Finding a target effective electron mass among crystals that contain aluminium

Among 8 crystals that contain aluminium, I searched for the one whose effective electron mass is 0.56 mₑ, with a tolerance of 0.02 mₑ. I calculated the effective electron mass for each candidate in turn using PBEsol in GPAW.

I started from earlier calculations of the minimum direct gap, which I collected for all candidates in this table:

| candidate | minimum direct gap (eV) |
|---|---|
| AlGa2InS6 (R3) | 1.1 |
| AlIn4SbP4 (I-4) | 0.8 |
| AlGaCu2Te4 (Pc) | 0.5 |
| TiNbAlO6 (P4_2nm) | 1.9 |
| Al2GaInSb4 (P-42m) | 0.5 |
| AlInAs2 (Pmn2_1) | 0.6 |
| MgAl2Se4 (spinel) | 1.8 |
| Al2In2BAs5 (Cm) | 0.3 |

Since earlier results for crystals that contain aluminium show that a larger minimum direct gap mostly means a larger effective electron mass, I used the minimum direct gap to decide where to look next. I started with TiNbAlO6, which gave 1.25 mₑ. Since the result was above the target, I moved to a smaller minimum direct gap and tried AlGaCu2Te4 (0.5 eV), which gave 0.07 mₑ. A linear estimate from the last two results pointed to a minimum direct gap of about 1.1 eV. I picked AlGa2InS6, with 1.1 eV, as the closest remaining crystal and obtained 0.11 mₑ. The value was too low. I therefore picked MgAl2Se4, with a larger minimum direct gap of 1.8 eV, and got 0.36 mₑ. In the end, the search gave no crystal in the range I needed. My results and the search rule placed the wanted minimum direct gap between 1.8 eV and 1.9 eV, and none of the candidates still open to me has a value there. The nearest result I obtained belongs to MgAl2Se4, with 0.36 mₑ.